We searched for the biaxial strain in the (0001) plane at which Co2Cu (CdI2 type) had a volume per atom of 11.041 Å³, allowing a deviation of 0.040 Å³. All runs used PBEsol in VASP. We could only run calculations at -1.5, 0, +1.5 and +3 %, so we limited the search to these settings.

We began with a run at 0 %, which gave 10.710 Å³. At this point the value was too low. We knew that stretching a crystal usually gives it more volume, so we chose +3 % as the next setting, on the side that this pointed to. It gave 11.165 Å³.

A linear estimate from the last two runs put the target near +2.2 %. We used +1.5 %, the closest setting we could take, and obtained 10.940 Å³. The search finished with no match. Between the neighbouring settings +1.5 % and +3 % the result passed through the target of 11.041 Å³, but neither run came within the tolerance. The closer of the two was +1.5 %, which gave 10.940 Å³. A straight line through both results reached the target at about +2.2 %.